rev-vdW-DF2 calculations in VASP 6.6.1 are run one candidate at a time to find which of 11 crystals that contain tellurium has a density of 4.70 g/cm³, within 0.10 g/cm³. Each candidate's mean atomic mass is known beforehand and shown in the table below.

```
candidate      structure  mean atomic mass (u)
Pb6Te3Se2S          Pmm2                 151.3
Hg4SnTeSe4           R3m                 136.5
SiTe2               Ibam                  94.4
GaBiTeSe2             Cm                 112.8
Ti4TeSe3C2          Amm2                  58.0
Bi2Sb2TeSe3S2         Cm                 109.0
GaCuTeSe            I4mm                  85.0
Ge2Sb2Te5            R3m                 114.1
CoCuTe3             C2/m                 101.1
MoTe2               Pa-3                 117.0
NbWTe2S2           P-6m2                  99.3
```

The choice is guided by earlier results for crystals that contain tellurium: those with a higher mean atomic mass mostly have a higher density. First, NbWTe2S2 is calculated, giving 7.52 g/cm³. Ti4TeSe3C2 follows, as its mean atomic mass of 58.0 u is lower and the last result was too high. The result is 4.75 g/cm³. The search is complete, since this crystal's result is within the tolerance.